**Setting the mean nearest-neighbour distance of GaInS3 (R3c) by varying the biaxial strain in the (0001) plane**

The aim is the biaxial strain in the (0001) plane at which GaInS3 (R3c) has a mean nearest-neighbour distance of 2.3985 Å, to within 0.0030 Å. Calculations use PBEsol in the unnamed plane-wave code. Runs are restricted to -3, -1.5, 0, +1.5 and +3 %, and the search is confined to these settings.

The first run, at 0 %, gives 2.4171 Å. It is known that stretching a crystal usually moves its atoms apart. Because the current value is too high, the next run used -1.5 % and obtained 2.4004 Å. That result is within the tolerance, and the search stops after two runs.